### Control of the biaxial strain in the (11-20) plane to set the volume per atom of Nb5Si3 (P6_3/mcm)

For Nb5Si3 (P6_3/mcm), the biaxial strain in the (11-20) plane required for a volume per atom of 15.712 Å³ within 0.030 Å³ is located by successive PBEsol runs in VASP. Calculations are available only at the following settings: -3, -2, -1 and 0 %.

Starting at −2 %, the calculation returns 15.523 Å³. It is known that stretching a crystal usually gives it more volume. As the value so far is too low, the search moves to −1 %, which gives 15.716 Å³. This meets the target of 15.712 Å³ within tolerance, and the search stops. By interpolation, the setting for a value of exactly 15.712 Å³ is approximately −1.02 %.